At which biaxial strain in the (0001) plane does the volume per atom of Zr4Al3 (P6/mmm) reach 20.287 Å³, give or take 0.040 Å³? Calculations with CHGNet 0.3.0 in the chgnet package can answer that. The choice is limited to the settings that can actually be calculated, namely -2.4, -1.2, 0, +1.2 and +2.4 %.

The first run, at -1.2 %, gives 19.660 Å³. With the current value too low, we can use a simple physical fact. Stretching a crystal usually gives it more volume. Following this, the search moves to 0 % and obtains 19.839 Å³. The linear estimate from the last two runs is about +3.0 %. The nearest setting to that is +2.4 %, and the run there gives 20.278 Å³. At +2.4 % the value is 20.278 Å³, close enough to 20.287 Å³. The search took three runs.